Among 12 crystals of four elements, one with an effective electron mass of 0.101 mₑ is sought. The tolerance is 0.020 mₑ. Candidates are calculated one after the other with PBEsol in VASP. Each candidate already has a calculated minimum direct gap. The values are as follows.

| candidate | minimum direct gap (eV) |
|---|---|
| HfPbBi2O6 (Pmm2) | 0.995 |
| Li3AlGa2O6 (P-31m) | 4.705 |
| AlGa2In3N6 (P31m) | 0.555 |
| ScAlGa2O6 (P1) | 3.227 |
| CaLi2PbO4 (I-42m) | 1.687 |
| Lu2YAlO6 (I4/m) | 2.964 |
| Cd3TeSeS (Cm) | 0.425 |
| ScGa3In2N6 (P31m) | 1.462 |
| Sc3Al2InN6 (Amm2) | 1.408 |
| LaAlSi2O7 (C2) | 4.707 |
| AlGaIn2P4 (P-4m2) | 1.261 |
| LaSc2BiO6 (I-42m) | 2.251 |

Earlier results for crystals of four elements show a trend. Those with a larger minimum direct gap mostly have a larger effective electron mass. This guides the choice. The rule applies only to crystals of four elements.

1. LaAlSi2O7 is calculated first. Its effective electron mass is 0.491 mₑ.
2. That is too high. The next candidate has a smaller minimum direct gap. It is ScGa3In2N6, with a minimum direct gap of 1.462 eV. It gives 0.190 mₑ.
3. Linear estimate: the target lies at a minimum direct gap of about 0.503 eV. Among those left, AlGa2In3N6 is closest, with 0.555 eV. It gives 0.091 mₑ.

It matches the target of 0.101 mₑ. The search stops after three runs.